The aim here is to find the share of P replaced by Sb at which NaMgP (P6_3mc) attains a density of 2.042 g/cm³, to within 0.060 g/cm³. The density is computed with MACE-MPA-0 in MACE 0.3.16. Calculations are available only at the following settings: 0, 25, 50, 75 and 100 %.

A first calculation at 50 % gives a value of 2.341 g/cm³. This is too high, and a single run does not show which way to go, so a second run is made at 0 %. It gives 1.741 g/cm³. The last two runs, joined by a straight line, point to roughly 25 %. At 25 %, the closest setting available, the value is 2.070 g/cm³. With the result now inside the tolerance, the search ends. It required three runs in all.